**Pressure as a means of setting the mean nearest-neighbour distance of LaIr3 (R-3m)**

We seek the pressure at which the mean nearest-neighbour distance of LaIr3 (R-3m) equals 2.7140 Å to within 0.0020 Å. The calculations use PBEsol as implemented in Quantum ESPRESSO. Runs are limited to 0, 4, 8, 12 and 16 GPa, and no intermediate settings are available.

At 16 GPa, the starting point, the result is 2.6940 Å. Physically, pressure usually brings the atoms closer together. As the value so far is too low, the next run was made with 12 GPa, which yields 2.7037 Å. From the last two runs, a linear estimate puts the target at roughly 7.8 GPa. The run at 8 GPa, the nearest available setting, gives 2.7139 Å. The result is within the tolerance of the target value, so no further runs are needed.